We sought the strain along [001] under uniaxial stress at which the volume per atom of Pb2TeSe (P4mm) reaches 33.48 Å³, within 0.02 Å³. The volume per atom was calculated with MACE-MPA-0 in MACE. Only -1, -0.5, 0, +0.5 and +1 % are available as settings for the runs.

At 0 %, the result is 33.35 Å³.

It is known that stretching a crystal usually gives it more volume. The result so far was too low, so the next setting was +0.5 %. This gave 33.47 Å³. This meets the target within the tolerance. The search required two runs.